The density of states near the Fermi level of Fe2PCl (P4mm) was to be brought to 0.72 states/eV per atom, within 0.01 states/eV per atom, by choice of the strain along [110] under uniaxial stress. The runs used rev-vdW-DF2 in VASP 6.6.1. Only the settings -2, -1, 0, +1 and +2 % were available for the runs.

The search began at +1 %, which gave 0.69 states/eV per atom.

The value was too low. With only one run, the direction was unknown, so a second run followed at -1 %, giving 0.65 states/eV per atom.

A straight line through the last two runs reached the target at about +2.5 %. The nearest setting available, +2 %, gave 0.72 states/eV per atom.

The value lay within the tolerance, which ended the search.